At which share of Se replaced by S does the lattice parameter c of Bi2Se3 (R-3m) come to 10.1022 Å, within 0.0100 Å? This is determined with r2SCAN+D4 in the unnamed code. The accessible settings are limited to 0, 16.7, 50, 83.3 and 100 %.

We start at 50 %, which gives 9.9388 Å. The value is too low. Since a single run gives no direction, a second run follows at 0 %, giving 10.1236 Å.

Between 0 % and 50 % the result must pass the target, so we run at 16.7 % in between, obtaining 10.0642 Å. The search ends without a match: 0 % and 16.7 % are adjacent settings whose results bracket 10.1022 Å, but both lie outside the tolerance. 0 % comes closest, at 10.1236 Å, and a straight line between the two results meets the target near 6 %.